**Dependence of the transverse strain of Zn3CdS4 (P3m1) on strain along [1-100] under uniaxial stress**

The aim is the strain along [1-100] under uniaxial stress giving Zn3CdS4 (P3m1) a transverse strain of 0.7 %, within 0.1 %, found by r2SCAN calculations in the unnamed code. The computed data cover only the settings -2.4, -1.2, +1.2 and +2.4 %.

A first calculation at +2.4 % yields -0.7 %.

The value so far is too low. Since a crystal that is stretched in one direction usually shrinks across it, the next run uses -1.2 %, which gives 0.4 %.

By a straight line through the two latest runs, the target lies at about -2.2 %, so -2.4 % is next, giving 0.7 %.

This is within the tolerance of the target, and the search ends.